On the thickness of a film with (11-20) faces required for a prescribed work function of TaNbN2 (P-6m2)

For TaNbN2 (P-6m2), the thickness of a film with (11-20) faces is sought that yields a work function of 4.18 eV, with a tolerance of 0.01 eV. Answers are obtained from PBE calculations carried out with VASP. All calculations were performed on structures previously relaxed at the PBEsol level. The available runs are restricted to settings of 4.4, 5.9, 7.3 and 8.8 Å.

The search starts at 7.3 Å and returns 4.22 eV. The result exceeds the target. As the direction of the dependence is not yet known, a further run at 5.9 Å is performed, yielding 4.18 eV. This value lies within the tolerance, and the search therefore ends after two runs.